The biaxial strain in the (11-20) plane at which the density of MoSe2 (P6_3/mmc) reaches 6.58 g/cm³, within 0.01 g/cm³, is determined from rev-vdW-DF2 calculations performed with VASP. Calculations were restricted to 0, +0.8, +1.6 and +2.4 %.

An initial run at +1.6 % yields 6.67 g/cm³. The value obtained so far was too high. Since stretching a crystal usually lowers its density, the search was moved to +2.4 %, where 6.58 g/cm³ was obtained. The result falls within the tolerance, and the search was terminated at this point.